Dependence of the Fermi velocity of TaNb3 (Fm-3m) on the biaxial strain in the (001) plane

The question is at which biaxial strain in the (001) plane the Fermi velocity of TaNb3 (Fm-3m) reaches 5.358 ×10⁵ m/s, within 0.010 ×10⁵ m/s. Calculations with PBEsol in SIESTA 5.4.2 provide the answer. Calculations are available only at -2, -1, 0, +1 and +2 %, so the search is confined to these settings.

The first calculation, at 0 %, gives 5.429 ×10⁵ m/s. To learn how the value responds, a second run at -2 % follows the first, too high, result. It gives 5.463 ×10⁵ m/s.

A step in the opposite direction, to +1 %, yields 5.355 ×10⁵ m/s. This lies within the tolerance, and the search ended there.